**Tuning the volume per atom of Al3Ga3As2N4 (Amm2) by pressure**

This brief looks for the pressure at which Al3Ga3As2N4 (Amm2) has a volume per atom of 13.11 Å³, to within 0.20 Å³. The calculations use PBEsol and are run with VASP. For reference, the available settings are 0, 5, 10 and 20 GPa, and no others.

The search starts at 0 GPa, with a result of 14.76 Å³. A value that is too high calls for a change of setting, and pressure lowers the volume per atom. The next choice is 10 GPa, with a result of 13.47 Å³.

Since the change was in the right direction but too small, we continue to 20 GPa, which yields 12.58 Å³. Neither 10 GPa nor 20 GPa gives a result within the tolerance, although the target of 13.11 Å³ lies between them and they are neighbours. The closer of the two is 10 GPa, at 13.47 Å³. Linear interpolation puts the target at about 14.0 GPa.